### Dependence of the mean nearest-neighbour distance of RbHf2GaO6 (P4/mmm) on pressure

The aim is to find the pressure at which the mean nearest-neighbour distance of RbHf2GaO6 (P4/mmm) reaches 2.0384 Å, within 0.0010 Å. Calculations with PBEsol in CP2K are used to answer this. Calculations are available only at 0, 2.5, 5, 7.5 and 10 GPa, so the question can be answered only for these settings.

Starting at 0 GPa, the calculation returns 2.0654 Å. It is known that pressure usually brings the atoms closer together. With the current value too high, the search therefore continues at 5 GPa, where the result is 2.0499 Å.

The direction of the last step was correct, but the target was not reached. Continuing to 7.5 GPa gives 2.0427 Å. According to a linear estimate from the last two runs, the target lies at about 9.0 GPa. A run at the nearest available setting, 10 GPa, gives 2.0359 Å. The target 2.0384 Å falls between the results for 7.5 GPa and 10 GPa, which are adjacent settings. Both miss the tolerance. Closest: 10 GPa, at 2.0359 Å. A straight line between the two results crosses the target near 9.1 GPa.